Which of the crystals of three elements has the wanted minimum direct gap

The target was a minimum direct gap of 0.40 eV, within 0.07 eV. The candidates were 12 crystals of three elements. I calculated one at a time, with rev-vdW-DF2 in Quantum ESPRESSO 7.5. All crystal structures come from an earlier relaxation with r2SCAN. Here are the candidates with their known mean atomic masses:

\begin{tabular}{lr}
\hline
candidate & mean atomic mass (u) \\
\hline
InTlS2 (I4/mcm) & 95.83 \\
Mg2TeS (Cm) & 52.07 \\
Zn2CdTe3 (C222\_1) & 104.33 \\
Al5Ga3N8 (P1) & 28.51 \\
B2PN (Pmn2\_1) & 16.65 \\
Pb2SeS (R-3m) & 131.36 \\
Al4As3P (Amm2) & 45.46 \\
InTlTe2 (I4/mcm) & 143.60 \\
Zn2TeS (Cm) & 72.60 \\
CdPbSe2 (P6\_3mc) & 119.39 \\
CuCN (P6mm) & 29.85 \\
Zn2SeS (Cm) & 60.45 \\
\hline
\end{tabular}

The choice follows a trend seen for crystals of three elements: where the mean atomic mass is higher, the minimum direct gap is mostly smaller.

I started with B2PN, which gave 0.87 eV.

That is too high, so I picked a crystal with a higher mean atomic mass: Al4As3P, at 45.46 u. It gave 1.41 eV.

That didn't follow the rule. The result for Al4As3P moved away from the target, so more than mean atomic mass matters here. I kept going. Since the result exceeds the target, we turn to a higher mean atomic mass and take Zn2CdTe3, with 104.33 u, which gives 0.84 eV.

Too high. Next was Pb2SeS, with a higher mean atomic mass of 131.36 u. The result was 0.39 eV.

That matches 0.40 eV within the tolerance. This is the one. It took four runs.